The task is to find the pressure that brings the volume per atom of Ni3Cu3Sn2 (R3m) to 12.85 Å³, within 0.02 Å³. Each run is a calculation with PBEsol in Quantum ESPRESSO 7.5. The allowed settings are 0, 1.5, 3, 4.5 and 6 GPa, and no others.

The first run is at 0 GPa. It gives 13.09 Å³. We have a value that is too high. It is known that pressure lowers the volume per atom. That points the search toward 1.5 GPa. With 1.5 GPa we obtain 12.97 Å³. From the last two points, a straight line predicts the target at roughly 3.0 GPa. We choose 3 GPa, which is closest. The result is 12.84 Å³. The tolerance is met. The search took three runs.